Calculations with HSE06@PBE in GPAW determine the pressure that brings the minimum direct gap of InBSbP (R3m) to 1.32 eV within 0.01 eV. Geometries come from a relaxation with PBEsol. Calculations can be run at 0, 1.5, 3 and 6 GPa and at no other settings.

Starting at 1.5 GPa, the result is 1.39 eV. The result is too high, but a single run does not give the direction. At 0 GPa: 1.32 eV. That matches 1.32 eV within tolerance, and the search stops here, after two runs.